We search 9 crystals of 5 elements for a band gap of 2.641 eV, allowing 0.200 eV. One candidate at a time is calculated with HSE06 in VASP 6.6.1. Before these calculations, all structures were relaxed with a different method, r2SCAN.

Each candidate comes with its mean atomic mass, which is already known:

| candidate | structure | mean atomic mass (u) |
|---|---|---|
| CaCu2SiSeS3 | Cm | 46.3 |
| Al4Cu2AsPSe4 | C222 | 54.7 |
| ScNbSiGeO8 | I-4m2 | 30.5 |
| AlGaIn2Sb2As2 | Cm | 90.0 |
| ZrHfTiGeO8 | P222 | 43.2 |
| Al3GaIn2As3P3 | Cm | 58.2 |
| AlGaIn2As2P2 | Cmm2 | 67.3 |
| GaAuHg2Se3S | Cm | 117.1 |
| Zn2AlAgSe2S2 | Fmm2 | 61.0 |

The choice of candidate rests on a trend from earlier results for crystals of 5 elements. Those with a higher mean atomic mass mostly show a smaller band gap.

1. First comes AlGaIn2Sb2As2, whose band gap is 0.676 eV.
2. Too low, so we move to a lower mean atomic mass. For Al4Cu2AsPSe4, with 54.7 u, the result is 1.946 eV.
3. Joining the last two results by a straight line gives a mean atomic mass of about 35.4 u. Among those left, ScNbSiGeO8, at 30.5 u, is nearest. Its result is 4.667 eV.
4. The linear estimate from the last two results places the target near a mean atomic mass of 48.5 u. The closest candidate left is CaCu2SiSeS3 (46.3 u), which yields 2.689 eV.

Its value matches the target of 2.641 eV within the tolerance, so this is the crystal we were looking for.